This brief records a search among 12 crystals of space group Amm2 for a minimum direct gap of 2.40 eV (tolerance 0.10 eV). Each candidate is calculated in turn with Quantum ESPRESSO 7.5 at the PBE level. For each candidate, the mean nearest-neighbour distance has already been calculated. These values are as follows.

```
candidate,mean nearest-neighbour distance (Å)
AlGa3Sb2P2,2.49
Li2NbBiO6,1.94
KNbO3,2.08
Ba2TiSnO6,2.14
Ba2ZrTiO6,2.14
Ca2HfSnO6,2.11
CsPbBr3,3.18
ZrHf2SiO8,1.92
Al2Ga2AsP3,2.39
NbVTl6O8,2.09
CaZn3S4,2.39
La4Se3S2O2,2.57
```

Previous calculations on crystals of space group Amm2 show that a smaller minimum direct gap is mostly found together with a larger mean nearest-neighbour distance. The next candidate is chosen with this in mind.

1. The first candidate is CaZn3S4, with a minimum direct gap of 1.99 eV.
2. Being too low, the last result points to a smaller mean nearest-neighbour distance. Ba2TiSnO6, with 2.14 Å, is calculated next and gives 2.35 eV.

This is the crystal that was sought, and the search ends here.